We look for the share of Cl replaced by Se at which BeCl2 (Ibam) has a gap between filled and empty levels of 1.96 eV, within 0.06 eV. All runs use HSE06@PBE in GPAW. All calculations use structures relaxed with r2SCAN+D3(BJ). At present, runs can be done only at 0, 5, 12.5 and 25 %.

Starting at 0 % gives 7.86 eV.

Result of the first run: too high, at the end of the range of settings. The search therefore continues on the one remaining side, with 12.5 %, which gives 2.08 eV.

The change went the right way but not far enough. Moving on to 25 % gives 1.94 eV.

This is close enough to the target, and the search ends after three runs.